# Picking a crystal from crystals of space group R3m by its density

In this example we had 12 crystals of space group R3m and wanted to find one with a density of 3.72 g/cm³, within 0.10 g/cm³. We calculated the density with PET-OMat-S in UPET, one candidate at a time.

The table below lists the mean atomic mass of each candidate, which was already known before the search.

```
candidate   mean atomic mass (u)
Nb3V3Mn2                      68
Ni2AsI                        80
In5P3N2                       70
SiGe3                         61
KCrSeS                        51
Fe2CoPt                       91
AlGa3Sb3P                     79
Zn5Te3Se2                     87
GaIn3P4                       67
ZnAlSbSe                      73
Ti2AlNi2Sb                    60
GaBN2                         27
```

From earlier results we knew that, for crystals of space group R3m, the density mostly rose with the mean atomic mass. So when we needed a higher density, we looked at candidates with a higher mean atomic mass.

1. As the first candidate we took In5P3N2. The result was 5.22 g/cm³.
2. Since the value was too high, the next candidate needed a lower mean atomic mass. We took Ti2AlNi2Sb (60 u), which gave 6.05 g/cm³.
3. Against the rule of thumb, Ti2AlNi2Sb took us further from the target. This showed that the mean atomic mass alone did not decide the result, and the search went on. We were above the target. Following the rule of thumb, we tried KCrSeS, whose mean atomic mass of 51 u is lower. The result was 3.77 g/cm³.

The value lay within the tolerance, so this crystal was the one, and the search was complete after three runs.